Goal: among 13 crystals of space group Cm, find one with a Young's modulus of 43 GPa within 10 GPa. The Young's modulus is computed with PET-OMat-S in UPET 0.3.1 for one candidate after another. Earlier calculations give the mean nearest-neighbour distance for each candidate, as follows.

| candidate | mean nearest-neighbour distance (Å) |
|---|---|
| Zr7HfC3N5 | 2.29 |
| AlGa3In2Sb4As2 | 2.63 |
| Al5InP6 | 2.39 |
| Al2PN | 2.03 |
| MgZnCd4Te6 | 2.78 |
| Al3GaIn2P6 | 2.41 |
| Al5Ni2Cu3 | 2.44 |
| AlInB4P3N3 | 1.78 |
| Si4SnC5 | 1.91 |
| TaNb3C2N2 | 2.11 |
| Sc2AlGaN4 | 2.12 |
| Si3Pb2C5 | 1.97 |
| Be6TeSe5 | 2.25 |

Earlier results for crystals of space group Cm show that those with a larger mean nearest-neighbour distance mostly have a lower Young's modulus. This relation guides the choice among the candidates.

For Si3Pb2C5, the first candidate, I get 272 GPa. Above the target, so next comes AlGa3In2Sb4As2, whose mean nearest-neighbour distance is larger at 2.63 Å. It gives 66 GPa. A straight line through the last two results puts the target at a mean nearest-neighbour distance of about 2.70 Å. Of the remaining candidates, MgZnCd4Te6 comes nearest (2.78 Å), and it gives 37 GPa. That is within tolerance of the target, so this is the crystal the search was for.